**Finding the biaxial strain in the (001) plane that gives AlBN2 (Cm) the wanted strain normal to the plane**

For AlBN2 (Cm), we search for the biaxial strain in the (001) plane that gives a strain normal to the plane of 0.14 %, within 0.03 %. Each run uses rev-vdW-DF2 in VASP. We pick the answer from -1, -0.5, +0.5 and +1 %, because those are the only settings we can run.

We begin with −1 %, which gives 0.29 %.

With the value too high, we turn to −0.5 %, because a crystal that is stretched in a plane usually gets thinner across it. This run gives 0.15 %.

This lies within the tolerance, so the search stops here after two runs.